Mean nearest-neighbour distance screening across crystals that contain zirconium

Question: which of 14 crystals that contain zirconium has a mean nearest-neighbour distance of 2.1370 Å, within 0.0300 Å? The mean nearest-neighbour distance is calculated with PBEsol in GPAW 26.7.0, one candidate at a time. Candidates and their known mean atomic mass:

```
candidate            mean atomic mass (u)
ZrVCo6Ge5 (P-6m2)                   66.07
ZrNbO4 (R-3m)                       41.35
ZrTiSn2O6 (I4mm)                    47.25
ZrRuSi2 (Pmc2_1)                    62.12
Zr2TiTaSi4 (Pmmm)                   65.45
ZrSiSe (P4/nmm)                     66.09
RbZrFeAs2 (I-4m2)                   76.48
ScZrNi3Ru3 (P-4m2)                  76.93
Zr3HfSe8 (Pm)                       90.33
ZrTiPb2O6 (P4mm)                    64.95
Zr3Al3Ag2Pd (P-62m)                 75.20
ZrHfSiGe (Pmmm)                     92.61
ZrMoS4 (Cmmm)                       52.57
ZrTaNb2N4 (P3m1)                    64.25
```

Trend for crystals that contain zirconium from earlier results: higher mean atomic mass, mostly larger mean nearest-neighbour distance. The search follows this trend.

1. The first candidate is RbZrFeAs2. Its mean nearest-neighbour distance comes out as 2.7861 Å.
2. Since the result exceeds the target, the search turns to ZrNbO4, whose mean atomic mass is lower, at 41.35 u. Its result is 2.1410 Å.

This meets the target within the tolerance, and the search among the crystals ends here.